Determination of the strain along [111] under uniaxial stress that gives Na3SbS4 (I-43m) a specified transverse strain

Calculations with PBEsol in VASP are used to find the strain along [111] under uniaxial stress at which the transverse strain of Na3SbS4 (I-43m) comes to -0.9 %, to within 0.1 %. Calculations are available only at -2, -1, +1 and +2 %.

A first calculation at -1 % yields 0.5 %. A crystal that is stretched in one direction usually shrinks across it, as is known. As the value so far is too high, the search continues with +2 %, which produces -0.9 %. This satisfies the tolerance. The search therefore ends, having required two runs in total.